Calculations with PBE+D3(BJ) in CP2K 2026.2 are used to search 11 crystals that contain gallium for one with a band gap of 1.6 eV, within 0.1 eV. Only one candidate is calculated at a time. Before the values were computed, the structures were relaxed with PBEsol. The search is guided by the mean atomic mass, which is known for each candidate and given in the table below.

| candidate | structure | mean atomic mass (u) |
|---|---|---|
| CsGaTe2 | C2/c | 114 |
| Al2GaIn2Sb5 | Cm | 96 |
| LaGaIn | P-6m2 | 108 |
| GaInAs2 | F-43m | 84 |
| GaInBi2 | P-4m2 | 151 |
| Al4Ga2As5P | P3m1 | 54 |
| GaBP2 | P-4m2 | 36 |
| LuGaO3 | C2/m | 59 |
| Ga4InSb3P2 | R3m | 82 |
| GaCuSe2 | I-42d | 73 |
| GaAlN2 | Pmn2_1 | 31 |

Earlier results for crystals that contain gallium show that those with a higher mean atomic mass mostly have a smaller band gap. This is used to guide the choice of the next candidate. The first candidate is LaGaIn, and its band gap is found to be 0.0 eV. A value below the target calls for a crystal with a lower mean atomic mass. The choice falls on LuGaO3 (59 u), which yields 2.9 eV. The linear estimate from the last two results is a mean atomic mass of about 81 u. Since Ga4InSb3P2, at 82 u, is the closest candidate remaining, it is calculated next, giving 0.0 eV. A straight-line estimate gives a mean atomic mass of approximately 69 u for the target. Of the candidates left, GaCuSe2 lies nearest, at 73 u, and a value of 0.2 eV is found. On the basis of the results obtained and the rule used to guide the search, the required crystal is expected to have a mean atomic mass between 59 u and 73 u. None of the candidates not yet calculated falls within this interval. The closest value found is that of LuGaO3, 2.9 eV, and the search is therefore ended after four runs.